This section follows a search through 12 crystals of space group P-42m for a maximum zone-centre phonon frequency without LO shift of 817.05 cm⁻¹, with a tolerance of 20.00 cm⁻¹, where each candidate was calculated in turn with PBEsol in VASP. Known from earlier work, the volume per atom of each candidate appears in the table below.

| candidate | volume per atom (Å³) |
|---|---|
| Si5Sn2C | 20.0 |
| Cd4Te2SeS | 30.2 |
| Li2AuAsO4 | 12.2 |
| Li2AuAsTe4 | 29.5 |
| Li2AuAsS4 | 20.4 |
| ScGaIn2N4 | 14.1 |
| Li2AuAsSe4 | 23.8 |
| HfGe3O8 | 9.9 |
| ScAl2BN4 | 10.1 |
| ScAlB2N4 | 8.8 |
| Mg3Cd3As4 | 24.3 |
| Au8SO3 | 18.5 |

Among crystals of space group P-42m, a larger volume per atom has mostly gone along with a lower maximum zone-centre phonon frequency without LO shift in earlier results, which served as a guide in this search.

The first candidate is Si5Sn2C, whose maximum zone-centre phonon frequency without LO shift comes out as 559.28 cm⁻¹. As the result falls short of the target, Li2AuAsO4, with a smaller volume per atom of 12.2 Å³, is calculated next and gives 743.66 cm⁻¹. A linear estimate based on the last two results suggests a volume per atom of about 9.1 Å³. The nearest remaining candidate is ScAlB2N4, at 8.8 Å³, with a result of 864.73 cm⁻¹. The two most recent results, joined by a straight line, point to a volume per atom near 10.1 Å³, and ScAl2BN4, with 10.1 Å³ the closest of those left, gives 766.62 cm⁻¹. A straight line through the last two results puts the target at a volume per atom of about 9.4 Å³. Of the candidates left, HfGe3O8 comes nearest, at 9.9 Å³, and it gives 818.39 cm⁻¹. This is the crystal the search was looking for, so no further candidates were examined.